## Crystals of space group R-3m: a search by minimum direct gap

Here we have 11 crystals of space group R-3m, and we look for one with a minimum direct gap of 0.49 eV, within 0.08 eV. The minimum direct gap is calculated for one candidate at a time with r2SCAN in VASP. A different method, PBEsol, was used earlier to relax the crystal structures. The table below lists the mean atomic mass of each candidate, which we already know.

\begin{tabular}{lr}
\hline
candidate & mean atomic mass (u) \\
\hline
GaInN2 & 53.1 \\
Ba2PI & 108.1 \\
AlAgO2 & 41.7 \\
Gd2SeO & 102.4 \\
GaAgO2 & 52.4 \\
Sc3NO3 & 28.1 \\
AlAuO2 & 64.0 \\
LaAlH6 & 21.5 \\
CuAgCl2 & 60.6 \\
InAgO2 & 63.7 \\
Ca2BrN & 43.5 \\
\hline
\end{tabular}

We can use a trend seen in earlier results for crystals of space group R-3m. Those with a higher mean atomic mass mostly have a smaller minimum direct gap, which tells us where to look. We begin with InAgO2, and the result is 1.54 eV. We are above the target, which points to a higher mean atomic mass. The next candidate is Gd2SeO, with a mean atomic mass of 102.4 u, and it gives 0.51 eV. This crystal meets the target of 0.49 eV, so no more candidates need to be checked. In total the search took two runs.